The aim is to find the strain along [001] under uniaxial stress at which the mean nearest-neighbour distance of ZrN (rock salt) reaches 2.2893 Å, within 0.0006 Å. This is determined by calculations with r2SCAN in the unnamed plane-wave code. Runs can be performed at 0, +1, +2 and +3 %, and at no other setting.

A first calculation at 0 % gives 2.2931 Å.

The first run used the extreme setting at one end of the available range, and its value was already too high. Only settings on one side of it could therefore bring the value down, and the next run used +1 %, which gave 2.2892 Å. This meets the target within the tolerance. In total, two runs were needed.